Using r2SCAN in VASP 6.6.1, I searched for the biaxial strain in the (001) plane at which the volume per atom of La3Ni2B2N3 (I4/mmm) equals 13.86 Å³, within a tolerance of 0.03 Å³. As it stands, we can compute results at -2.4, -1.2, 0, +1.2 and +2.4 % and at no other settings.

The calculation at -2.4 %, the first of the series, gave 13.76 Å³.

It is known that stretching a crystal usually gives it more volume. As the value was too low, the next run used 0 %, and the result was 14.03 Å³.

A linear estimate based on the last two runs gives about -1.5 %, so I took the nearest available setting, -1.2 %. It gave 13.86 Å³.

With this result the target is met within the tolerance, after three runs.

All runs referred to so far appear in the table below, in the sequence in which they were performed.

\begin{tabular}{lr}
\hline
strain (\%) & volume per atom (Å³) \\
\hline
-2.4 & 13.76 \\
0 & 14.03 \\
-1.2 & 13.86 \\
\hline
\end{tabular}